At which pressure does NiIr11 (P-6m2) reach a density of 21.033 g/cm³, within 0.020 g/cm³? We answer this with PBE calculations in the unnamed plane-wave code. Any run has to use one of 0, 2, 4 and 6 GPa.

At 2 GPa, the first result is 21.150 g/cm³.

So far the result is too high. Given that pressure raises the density, 0 GPa is the natural next step, and it gives 21.025 g/cm³. This lies within the tolerance of the target, so the search ends after two runs.